The question is at which thickness of a film with (11-20) faces the mean nearest-neighbour distance of Cs2O (R-3m) reaches 2.6153 Å, within 0.0010 Å. It is answered by calculations with PBEsol in VASP. At settings other than 4.1, 6.2, 8.3 and 10.3 Å, no runs could be done.

The calculation at 10.3 Å serves as a starting point and gives 2.6684 Å. The first run was made at one end of the available range of settings, and its value was too high. Only settings on one side therefore remain, and the next run, at 8.3 Å, gives 2.6273 Å. The direction was correct, the step too small. Continuing to 6.2 Å gives 2.6185 Å. Since the result moved toward the target without reaching it, the next run is made further on, at 4.1 Å. It yields 2.6158 Å. This lies within the tolerance, and the search ends after four runs.